## Finding the thickness of a film with (100) faces at which ThSO (P4/nmm) reaches a chosen minimum direct gap

The aim here is to find the thickness of a film with (100) faces at which the minimum direct gap of ThSO (P4/nmm) reaches 3.972 eV, within 0.080 eV. This is done with calculations using r2SCAN in VASP 6.6.1. It should be kept in mind that runs are possible only at 3.9, 5.9, 7.9 and 9.8 Å.

The search starts at 9.8 Å, where the result is 2.330 eV. Since the first result was too low and it came from the setting at the very end of the range, the search had to move in the only direction left. This led to 5.9 Å, which gave 2.901 eV. Since the last step was in the right direction but too small, the next run is made at 3.9 Å. The value there is 3.952 eV. This meets the target of 3.972 eV within the tolerance, and the search ends.